The task is to find the strain along [010] under uniaxial stress at which LiNbO3 (P2_1/c) has a transverse strain of 0.677 %, to within 0.100 %. The answer is sought through PET-MAD-S 1.6 calculations in UPET. Runs can be performed only at -3, -1.5, +1.5 and +3 %.

The initial run is made at +1.5 % and gives -0.651 %.

It is known that a crystal that is stretched in one direction usually shrinks across it. With the current value too low, the appropriate next setting is therefore -3 %, giving 1.198 %.

From the last two runs, a linear estimate puts the target at about -1.7 %. At -1.5 %, the nearest setting to this, the result is 0.629 %.

The result meets the target within the tolerance, and the search stops here, after three runs.